**Which strain along [001] under uniaxial stress gives InAs (zinc blende) the uniaxial stress we want?**

At which strain along [001] under uniaxial stress does the uniaxial stress of InAs (zinc blende) reach -1.1 GPa, within 0.1 GPa? I answer this with r2SCAN calculations in the unnamed code. For this exercise, runs are possible at -2.4, -1.2, +1.2 and +2.4 % only.

I begin with +1.2 %, which yields 0.6 GPa. The value so far is too high. Since more stretching needs more tensile stress, I know which side to search on, and I try -2.4 % next. It gives -1.1 GPa. That is within the tolerance, which ends the search.